### The band gap of Ba2ZrTiO6 (P4/mmm) as a function of the biaxial strain in the (001) plane

This part of the report searches for the biaxial strain in the (001) plane that gives Ba2ZrTiO6 (P4/mmm) a band gap of 1.68 eV, within 0.01 eV, based on calculations with PBEsol in GPAW. Only the settings -3, -1.5, 0, +1.5 and +3 % were available for the runs.

Starting at 0 %, the calculation returns 1.83 eV. This is too high, and one run alone does not show which way to go, so a second run was made at -1.5 %, which gives 1.88 eV. Drawing a straight line through the last two results, the target would be reached at about +4.5 %. The closest setting available is +3 %, and it gives 1.69 eV. This is close enough to the target of 1.68 eV, so the search ended after three runs.

To give a complete picture, the runs are set out below in the same order in which they were made.

| strain (%) | band gap (eV) |
|---|---|
| 0 | 1.83 |
| -1.5 | 1.88 |
| 3 | 1.69 |